### Locating a chosen maximum zone-centre phonon frequency without LO shift within crystals that contain tantalum

I looked for a crystal among 15 crystals that contain tantalum with a maximum zone-centre phonon frequency without LO shift of 285 cm⁻¹, within 30 cm⁻¹, calculating the maximum zone-centre phonon frequency without LO shift for one candidate at a time with PET-OMAD-S in UPET 0.3.1.

For reference, the candidates and their mean nearest-neighbour distance, known from earlier calculations, are:

\begin{tabular}{lrr}
\hline
candidate & structure & mean nearest-neighbour distance (Å) \\
\hline
TaVAl2O8 & P2 & 1.8430 \\
HfTaNb2N4 & P2/m & 2.1908 \\
Hf7TaSi8 & Pmmm & 2.6709 \\
Zr3Ta2C5 & R-3m & 2.2633 \\
Ta5As6 & P6\_3/mcm & 2.5859 \\
Hf2Ta3 & C2/m & 2.8374 \\
Ta2NbV2C5 & Imm2 & 2.1213 \\
TaAl2PO8 & P2 & 1.7799 \\
TaNb2C3 & Immm & 2.2119 \\
TaGaO4 & I4\_1/amd & 1.8435 \\
TaVGe & P4/nmm & 2.5640 \\
Ta2ReMoP4 & Pmm2 & 2.4548 \\
Ta2CS & R-3m & 2.2864 \\
TaWMoN3 & P-6m2 & 2.1723 \\
Ta3Nb3Ge2 & R32 & 2.6304 \\
\hline
\end{tabular}

I picked the next candidate using a trend seen in earlier results for crystals that contain tantalum, where those with a larger mean nearest-neighbour distance mostly have a lower maximum zone-centre phonon frequency without LO shift.

Starting with HfTaNb2N4, I obtain 608 cm⁻¹. Because this is too high, I picked Ta5As6 next, with a larger mean nearest-neighbour distance (2.5859 Å). The calculation yields 268 cm⁻¹. This crystal is therefore the one I was looking for.